## On the thickness of a hydrogen-capped film with (110) faces required for a given minimum direct gap in C (diamond)

The question addressed here is what thickness of a hydrogen-capped film with (110) faces gives C (diamond) a minimum direct gap of 7.738 eV, allowing a deviation of 0.050 eV. It is answered by calculations with non-SCC DFTB+LJ in DFTB+. Runs can be carried out at 5.1, 8.8, 12.6 and 16.4 Å and at no other settings.

At 8.8 Å, the initial calculation yields 8.202 eV.

The value is too high. To establish which way to move, a further run is made at 12.6 Å, with the result 7.895 eV.

The last step went in the right direction but not far enough, so the next run is at 16.4 Å, which gives 7.769 eV.

The result is within the tolerance, so no further runs are needed. The search required three runs in total.